Target: a refractive index at 589 nm with excitons of 2.21, within 0.02. Candidates: 11 crystals that contain nitrogen. Each is calculated in turn with HSE06+BSE in VASP. The crystal structures had been relaxed with r2SCAN before these calculations. The mean atomic mass is available for all candidates. The table shows it.

```
candidate	mean atomic mass (u)
GaN (P4_2/mnm)	41.9
ScAl2GaN4 (P2/m)	28.1
CuBC4N4 (P-43m)	17.8
GaAl3N4 (P-43m)	25.8
CaCN2 (P6_3/mmc)	20.0
Ba2SiGeN4 (I-4)	53.9
ScAl2Ga3N6 (P-4m2)	32.7
CaSiN2 (I-42d)	24.0
MgCN2 (P6_3/mmc)	16.1
BeSiN2 (I-42d)	16.3
CaAlNO (Pmc2_1)	24.3
```

Among crystals that contain nitrogen, a higher mean atomic mass mostly goes with a higher refractive index at 589 nm with excitons. Earlier results show this. The search uses it as a guide.

The search starts with ScAl2GaN4. The calculated refractive index at 589 nm with excitons is 2.67. The last result is too high. A crystal with a lower mean atomic mass is next. This is MgCN2, with a mean atomic mass of 16.1 u. It gives 1.89. The target should lie near a mean atomic mass of 21.0 u, by a straight line through the last two results. CaCN2 has 20.0 u, the nearest value left. The calculation gives 1.94. The last result is too low. A crystal with a higher mean atomic mass is next. This is GaAl3N4, with a mean atomic mass of 25.8 u. It gives 2.26. The last two results define a straight line. It reaches the target near a mean atomic mass of 24.9 u. CaAlNO is the nearest candidate left, at 24.3 u. It gives 2.13. After five runs, the search is closed without a result. By the guiding rule and the values obtained, the wanted crystal should have a mean atomic mass between 24.3 u and 25.8 u. No remaining candidate has a mean atomic mass in that range. The nearest value came from GaAl3N4, at 2.26.